Target: a Fermi velocity of 2.910 ×10⁵ m/s within 0.030 ×10⁵ m/s, among 8 crystals that contain cobalt. Each candidate is calculated in turn with vdW-DF-cx in VASP. The structures used had been relaxed with PBEsol.

Each candidate with its mean atomic mass, known beforehand:

```
candidate  structure  mean atomic mass (u)
AlCo       CsCl type                  43.0
CoNi3           Cmmm                  58.8
CoSi2       fluorite                  38.4
CoCu            Cmmm                  61.2
FeCo       CsCl type                  57.4
FeCo2Ni       P4/mmm                  58.1
MnFeCo          P3m1                  56.6
AlCo            R-3m                  43.0
```

Previous results for crystals that contain cobalt mostly pair a higher mean atomic mass with a lower Fermi velocity, and candidates are chosen accordingly.

CoNi3 first. Its Fermi velocity comes out as 2.428 ×10⁵ m/s. Below the target, so a lower mean atomic mass is tried next. MnFeCo, at 56.6 u, gives 2.871 ×10⁵ m/s. Since the result falls short, the next pick has a lower mean atomic mass: AlCo (CsCl type) at 43.0 u, yielding 2.922 ×10⁵ m/s. Close enough to 2.910 ×10⁵ m/s, so this is the crystal sought.